Exercise: tuning the density of Ta2Nb4AsP5 (Cm) through the strain along [010] under uniaxial stress

Problem: at which strain along [010] under uniaxial stress does the density of Ta2Nb4AsP5 (Cm) reach 8.188 g/cm³, within 0.006 g/cm³? We answer this with calculations using PET-MAD-S 1.6 in UPET. The calculations are limited to the settings -2, -1, 0, +1 and +2 %.

A first calculation at -1 % yields 8.279 g/cm³. We have a value that is too high. It is known that stretching a crystal usually lowers its density. That points the search toward 0 %. With 0 % we obtain 8.247 g/cm³. A straight line through the last two runs reaches the target at about +1.8 %. The nearest available setting is +2 %. It gives 8.184 g/cm³. This is within the tolerance. The search ends here.